Among 13 crystals that contain aluminium, one with a minimum direct gap of 5.472 eV, within 0.200 eV, is sought. The minimum direct gap is calculated for one candidate at a time at the RPBE level with SIESTA 5.4.2.

Below, the candidates are given with the volume per atom known from earlier calculations.

\begin{tabular}{lr}
\hline
candidate & volume per atom (Å³) \\
\hline
ScAlN2 (R3m) & 12.8 \\
Al5AgS8 (F-43m) & 19.4 \\
AlIn2N3 (Cmc2\_1) & 14.4 \\
ScAlO3 (R3c) & 10.2 \\
Al2O3 (R-3) & 9.3 \\
Al2GaSb3 (P3m1) & 31.2 \\
VAlCd4O8 (P2/m) & 12.4 \\
Al3Sb2P (I-4m2) & 27.4 \\
LaAlO3 (cubic perovskite) & 11.3 \\
AlAs (zinc blende) & 24.3 \\
AlGaInN3 (Imm2) & 10.8 \\
YAlO3 (R-3c) & 10.6 \\
GaAlSb2 (P-4m2) & 31.3 \\
\hline
\end{tabular}

Candidates are selected on the basis that, for crystals that contain aluminium, earlier results mostly link a larger volume per atom with a smaller minimum direct gap.

For AlGaInN3, chosen as the starting candidate, the minimum direct gap is found to be 1.005 eV. The result lies below the target, and the next candidate is therefore Al2O3, whose volume per atom is smaller at 9.3 Å³. A value of 5.549 eV is obtained. With this value, the target of 5.472 eV is reached, and this crystal was taken as the answer after two runs.